**Share of Hg replaced by Zn needed for a given mean nearest-neighbour distance of HgCdSe2 (Pmn2_1)**

Which share of Hg replaced by Zn gives HgCdSe2 (Pmn2_1) a mean nearest-neighbour distance of 2.583 Å, within 0.008 Å? Runs with PBE in the unnamed plane-wave code are used to find it. Runs are available only at 0, 25, 50, 75 and 100 %.

At 0 %, the first run gives 2.691 Å. The starting setting was the most extreme one available. Its value exceeded the target. Settings on the far side do not exist, so the search moved the other way. With 50 %, the value is 2.583 Å. This is within the tolerance of the target, so the search stops.